**Pressure and the density of ScAl3 (Cu3Au type)**

The pressure is sought at which the density of ScAl3 (Cu3Au type) comes to 3.127 g/cm³, within 0.020 g/cm³. The density is calculated with PBE+D2 in Quantum ESPRESSO 7.5. The admissible settings are 0, 2.5, 5 and 10 GPa, and no others.

At 0 GPa, the first run gives 3.036 g/cm³. The value is too low. Given that pressure raises the density, the appropriate next setting is 2.5 GPa. The run with 2.5 GPa gives 3.135 g/cm³. This is close enough to the target, and the search ends here after two runs.